The aim is to locate the biaxial strain in the (110) plane for which the volume per atom of LiCl (rock salt) comes to 15.979 Å³ within 0.050 Å³, using LDA in SIESTA. Runs are only possible at -2, -1, 0, +1 and +2 %, so the answer has to come from one of those settings.

At 0 %, the first result is 15.511 Å³. The value so far is too low, and since stretching a crystal usually gives it more volume, the next setting to try is +1 %, which gives 15.744 Å³. A straight line through the last two runs reaches the target at about +2.0 %. The nearest available setting is +2 %, which gives 15.978 Å³. That falls within the tolerance, so no further runs are needed.